Finding a target effective hole mass among crystals of space group Imm2

Among 12 crystals of space group Imm2, we look for one whose effective hole mass equals 0.575 mₑ within 0.020 mₑ. The unnamed code calculates the effective hole mass at the r2SCAN level for one candidate at a time.

The following table gives the minimum direct gap of the candidates, taken from earlier calculations.

\begin{tabular}{lr}
\hline
candidate & minimum direct gap (eV) \\
\hline
Ga5As4P & 1.20 \\
AlGaInAs3 & 0.97 \\
In5As2P3 & 0.57 \\
Zn4CdTeSe4 & 1.21 \\
GaIn4As2P3 & 0.64 \\
In5AsP4 & 0.79 \\
LaSc3InN5 & 0.51 \\
CsRbO2 & 2.23 \\
Al2Ga3Sb4As & 0.67 \\
ZnCdHgTe3 & 0.65 \\
Al2In3P5 & 1.94 \\
Mg2Zn2CdSe5 & 2.00 \\
\hline
\end{tabular}

For crystals of space group Imm2, earlier results link a larger minimum direct gap to a larger effective hole mass in most cases, and the search follows this trend. We start with CsRbO2, which gives 1.969 mₑ. Above target. Next comes In5As2P3, with a smaller minimum direct gap (0.57 eV), and the result is 0.110 mₑ. The straight line through the two latest results hits the target near a minimum direct gap of 0.99 eV. AlGaInAs3, at 0.97 eV, is the nearest remaining choice and returns 0.147 mₑ. Too low. The next choice is Zn4CdTeSe4, with a larger minimum direct gap of 1.21 eV, and it returns 0.562 mₑ. The result lies within the tolerance, so this is the crystal we look for, found after four runs.